Using LDA in CP2K, we search for the pressure that gives AlGaBN3 (P3m1) a band gap of 3.33 eV, within 0.01 eV. Before these calculations, the structures were relaxed with a different method, PBE. Calculations were possible only at 0, 1.5, 3 and 4.5 GPa.

Starting with 4.5 GPa, we get 3.38 eV. With the first run at an extreme setting and its value too high, every remaining setting lies on one side of it. Of these, we take 1.5 GPa next, and it gives 3.29 eV. Drawing a straight line through the last two results, we expect the target at about 2.8 GPa. The nearest setting we can use is 3 GPa. It gives 3.33 eV. Since the result now agrees with the target within the tolerance, no further runs are needed.